The target is a strain normal to the plane of 0.534 % for AlCl3 (C2/m), with a tolerance of 0.050 %. We vary the biaxial strain in the (001) plane and compute each setting with PBE+D3(BJ) in VASP 6.6.1. Runs are possible only at -2, -1, +1 and +2 %, and the search therefore stays within this set.

We start at −1 % and obtain 0.265 %.

The current value is too low. Since a crystal that is stretched in a plane usually gets thinner across it, the search moves to −2 %, which gives 0.514 %.

This lies within the tolerance, and the search ends after two runs.